The search covers 11 films with (100) faces that contain oxygen, with the goal of an electron affinity of 6.092 eV within 0.200 eV. One candidate at a time is calculated with PBEsol, run in GPAW 26.7.0.

The mean nearest-neighbour distance of each candidate is already known from earlier calculations and is listed in the table below.

```
candidate       crystal structure                     film  mean nearest-neighbour distance (Å)
Y2TeO2(100)                I4/mmm                    7.8 Å                               2.3197
LaAgSO(100)                P4/nmm                    8.1 Å                               2.3790
GeSnO4(100)               P-42_1m                    4.6 Å                               1.8254
Ti2CO2(100)                 I-4m2                    8.2 Å                               1.8893
ZrO2(100)                P4_2/nmc                    8.9 Å                               2.0472
HfTiO4(100)                  P2_1                   14.6 Å                               1.9603
Bi2SeO2(100)               I4/mmm                    7.7 Å                               2.3051
Ta2ZnO6(100)             P4_2/mnm                    7.1 Å                               1.8915
GeO2(100)                    Pbcn                    4.3 Å                               1.7910
TiO2(100)                  rutile                    6.9 Å                               1.8715
MgZnGe3O8(100)                  –  10 Å, Zn at the surface                               1.8862
```

Earlier results for films with (100) faces that contain oxygen show that those with a larger mean nearest-neighbour distance mostly have a smaller electron affinity. This trend guides the choice of the next candidate.

We begin with LaAgSO(100), for which the calculation gives 2.840 eV. As the result falls short of the target, we turn to a crystal with a smaller mean nearest-neighbour distance, namely Ta2ZnO6(100) (1.8915 Å), which yields 4.371 eV. The result lies below the target, so the next choice is GeO2(100), with a smaller mean nearest-neighbour distance of 1.7910 Å. This gives 6.136 eV. This is the crystal the search was looking for, so no further candidates need to be checked.